Among 10 crystals of four elements, we seek one whose formation energy equals -1.51 eV/atom within 0.10 eV/atom, evaluating the candidates one after another with r2SCAN in VASP 6.6.1. The mean nearest-neighbour distance of each candidate is known from earlier calculations and is listed in the following table.

\begin{tabular}{lr}
\hline
candidate & mean nearest-neighbour distance (Å) \\
\hline
GaSbAsP (R3m) & 2.492 \\
Li4Nb4S7O (Cm) & 2.395 \\
CdHg4Te4Se (P1) & 2.762 \\
Ba3SrSn2O8 (Amm2) & 2.216 \\
SrLaCuO4 (Cmcm) & 2.113 \\
Zr2Hf3Ti2Si5 (C2) & 2.723 \\
Ni2Cu3Ag4Sn3 (P3m1) & 2.649 \\
HgSnPbS3 (P3m1) & 2.856 \\
ScInAg2S4 (I-4) & 2.485 \\
HfTiPb3O7 (I4mm) & 2.118 \\
\hline
\end{tabular}

Among crystals of four elements, a larger mean nearest-neighbour distance has mostly gone with a higher formation energy in earlier results, which helped direct the search.

For the first candidate, Zr2Hf3Ti2Si5, the calculation gives -0.41 eV/atom. The result is above the target, so ScInAg2S4, with a smaller mean nearest-neighbour distance of 2.485 Å, is calculated next and gives -0.93 eV/atom. Following a linear estimate of about 2.220 Å for the mean nearest-neighbour distance, we choose Ba3SrSn2O8, the closest remaining candidate at 2.216 Å, and obtain -2.65 eV/atom. A linear estimate from the last two results places the target near a mean nearest-neighbour distance of 2.394 Å, so we take Li4Nb4S7O, the closest remaining candidate at 2.395 Å, which yields -1.58 eV/atom. Since this result lies within the tolerance, the crystal is the one sought, and no further candidates were needed.